Among crystals of space group I4/mmm, a crystal with a given volume per atom

Which of 14 crystals of space group I4/mmm has a volume per atom of 23.0 Å³, within 1.0 Å³? The volume per atom is calculated with PBE in the unnamed plane-wave code for one candidate at a time. Each candidate's mean atomic mass is known beforehand and appears in the table below.

```
candidate  mean atomic mass (u)
Na2Hf2Cd                  103.1
Be3Cd2Te                   63.2
PbF2                       81.7
Sr2V                       75.4
ZnAg2                      93.7
Cd                        112.4
ZnC2                       29.8
Al3Au                      69.5
Bi2Se3                    131.0
CePd2Si2                   81.8
SiC5                       14.7
ZnBe2Te2O                  59.1
CoSi2                      38.4
Sc2Br                      56.6
```

For crystals of space group I4/mmm, earlier results indicate that the volume per atom is mostly larger where the mean atomic mass is higher. The search uses this as a guide. To begin with, ZnAg2 is calculated and yields 16.7 Å³. Since the result is too low, the next candidate has a higher mean atomic mass. This is Cd, at 112.4 u, and it gives 23.2 Å³. The crystal thus meets the target within the tolerance, and the search ended.